## A target band gap among crystals that contain oxygen

Our target is a band gap of 5.28 eV, within 0.10 eV, among 11 crystals that contain oxygen. The band gap is calculated one crystal at a time with WC in Elk. The structures used here had already been relaxed with PBEsol.

The table below gives the mean atomic mass of each candidate, which is known beforehand.

| candidate | structure | mean atomic mass (u) |
|---|---|---|
| BaGeO3 | cubic perovskite | 51.6 |
| TiO2 | rutile | 26.6 |
| SiO2 | P4_2/mnm | 20.0 |
| Sc2GaInO6 | P-3m1 | 37.0 |
| Ca3PbO | Pm-3m | 68.7 |
| Ba2TaAlO6 | P4/mmm | 57.9 |
| Mg3ZnO4 | Pmmm | 25.3 |
| SnO2 | P4_2/mnm | 50.2 |
| TaAlPb2O6 | P4/mmm | 71.8 |
| YO | rock salt | 52.5 |
| CuO | P4_2/mmc | 39.8 |

For crystals that contain oxygen, earlier results suggest a simple rule: a higher mean atomic mass mostly means a smaller band gap. We follow it here.

1. Our first calculation, for Sc2GaInO6, gives 2.17 eV.
2. Below the target, so we choose SiO2, whose mean atomic mass of 20.0 u is lower, and obtain 5.32 eV.

That is within the tolerance, so the search is over.